CaS (rock salt): finding the biaxial strain in the plane normal to [001] that gives a chosen band gap

Using PBEsol in the unnamed plane-wave code, I searched for the biaxial strain in the plane normal to [001] that brings the band gap of CaS (rock salt) to 2.06 eV, within 0.01 eV. Runs can be done at -2.5, -2, -1.5, -1, -0.5, 0, +0.5, +1, +1.5, +2, +2.5 and +3 % and at no other setting.

The first run, at +3 %, gave 2.24 eV. My first run used a setting at one end of the available range, and its value was already too high. That left only the settings on one side, so I ran +2.5 % next, which gave 2.23 eV. Since the last step helped but fell short, I moved on to +2 %, which gave 2.22 eV. The direction was right, but the step was too short, so the next run was at +1 %. It gave 2.19 eV. A straight line through the last two runs reaches the target at about -3.33 %. The nearest setting available is -2.5 %, and it gave 2.02 eV. A linear estimate from the last two runs points to about -1.68 %. I used -1.5 %, the closest available setting, and it gave 2.08 eV. The last two runs put the target at about -1.83 % on a straight line. At -2 %, the nearest available setting, I got 2.05 eV. Since this lies within the tolerance, no further runs were needed. The search took seven runs in total.

I collect all the runs from this section in the following table, in the order in which they were made.

\begin{tabular}{lr}
\hline
strain (\%) & band gap (eV) \\
\hline
3 & 2.24 \\
2.5 & 2.23 \\
2 & 2.22 \\
1 & 2.19 \\
-2.5 & 2.02 \\
-1.5 & 2.08 \\
-2 & 2.05 \\
\hline
\end{tabular}